For CeN (rock salt), the density is to be brought to 8.25 g/cm³, within 0.01 g/cm³, by varying the biaxial strain in the (111) plane. Calculations with PBEsol in VASP supply the values. Results can be obtained at -1, -0.5, 0, +0.5 and +1 %, but not at intermediate settings.

The search begins at +0.5 %, which gives 8.20 g/cm³. So far the result is too low. It is known that stretching a crystal usually lowers its density. The search therefore moves to 0 %, which gives 8.25 g/cm³. With the target at 8.25 g/cm³, the result falls within the tolerance. The search therefore stops.